Dependence of the volume per atom of La4Mn3FeSi4 (Pmm2) on biaxial strain in the (001) plane

Calculations with PBEsol in Quantum ESPRESSO are used to find the biaxial strain in the (001) plane at which La4Mn3FeSi4 (Pmm2) has a volume per atom of 19.882 Å³, within 0.030 Å³. No settings other than -3, -1.5, 0, +1.5 and +3 % can be used for runs.

At -1.5 %, a value of 19.529 Å³ is obtained in the first run. The value obtained so far is too low. Since stretching a crystal usually gives it more volume, 0 % was run next, and 19.685 Å³ was obtained. From a straight line through the two most recent results, the target is expected near +1.9 %. At +1.5 %, the closest available setting, 19.786 Å³ is obtained. A straight line through the last two runs reaches the target at about +2.9 %. The nearest available setting, +3 %, gives 19.899 Å³. This is within the tolerance, and the search ends after four runs.